At what biaxial strain in the (001) plane does the density of ZnSe (zinc blende) reach 5.239 g/cm³, to within 0.005 g/cm³? Calculations with Stillinger-Weber in LAMMPS answer the question. The choice is limited, as the calculations can be carried out only at -1, -0.5, 0, +0.5 and +1 %.

Starting at 0 %, we obtain 5.263 g/cm³. At this point the value is too high. It is well established that stretching a crystal usually lowers its density, so +1 % is the sensible next step. It gives 5.212 g/cm³.

If the last two results are joined by a straight line, the target lies at about +0.47 %. The nearest setting available, +0.5 %, gives 5.237 g/cm³. That lies within the tolerance, and no further runs are needed.